Which of 15 crystals that contain titanium has an electronic permittivity of 2.886, within 0.200? The electronic permittivity is calculated for one candidate at a time with PBE in Quantum ESPRESSO 7.5. From earlier calculations, the minimum direct gap of every candidate is already known:

```json
[
  {"candidate": "BaCaTi2O6", "structure": "Amm2", "minimum direct gap (eV)": 2.662},
  {"candidate": "TiZnO3", "structure": "R-3", "minimum direct gap (eV)": 3.103},
  {"candidate": "TiSi2O6", "structure": "C2", "minimum direct gap (eV)": 4.233},
  {"candidate": "Zr2HfTiO8", "structure": "Cmmm", "minimum direct gap (eV)": 2.544},
  {"candidate": "TiO2", "structure": "P4_2/nmc", "minimum direct gap (eV)": 2.574},
  {"candidate": "TiO2", "structure": "Pbcn", "minimum direct gap (eV)": 2.659},
  {"candidate": "KNaTiF6", "structure": "F-43m", "minimum direct gap (eV)": 4.796},
  {"candidate": "TiPtSi", "structure": "half-Heusler", "minimum direct gap (eV)": 1.743},
  {"candidate": "ZrTi3O8", "structure": "P-4m2", "minimum direct gap (eV)": 2.226},
  {"candidate": "CaTiO3", "structure": "P4mm", "minimum direct gap (eV)": 2.995},
  {"candidate": "HfTiO4", "structure": "P-42_1m", "minimum direct gap (eV)": 2.447},
  {"candidate": "TiSiO4", "structure": "F-43m", "minimum direct gap (eV)": 4.249},
  {"candidate": "Ba2HfTiO6", "structure": "Fm-3m", "minimum direct gap (eV)": 2.429},
  {"candidate": "La2TiZnO6", "structure": "R-3", "minimum direct gap (eV)": 3.113},
  {"candidate": "ZrHfTi2O8", "structure": "C222", "minimum direct gap (eV)": 2.229}
]
```

For crystals that contain titanium, earlier results give a useful rule: when the minimum direct gap is larger, the electronic permittivity is mostly lower. The choice below follows this rule. We start with TiSiO4, which gives 2.596. Too low. Following the rule of thumb, we pick TiSi2O6, with a smaller minimum direct gap of 4.233 eV. The result is 2.835. This matches the target of 2.886 within the tolerance, so this crystal is the one we are looking for.